We look for the strain along [0001] under uniaxial stress that brings the uniaxial stress of In5Sb4As (R3m) to 2.0 GPa, to within 0.2 GPa, with PET-OMat-S calculations run in UPET 0.3.1. Runs can be done only at -3, -1.5, +1.5 and +3 %.

We start at -1.5 % and obtain -1.0 GPa. So far the result is too low, and more stretching needs more tensile stress. The search therefore moves to +1.5 % and obtains 1.0 GPa. A straight line through the last two results points to roughly +3.0 %. We take +3 %, the nearest setting available, and get 1.9 GPa. The result is close enough to 2.0 GPa, and the search ends here.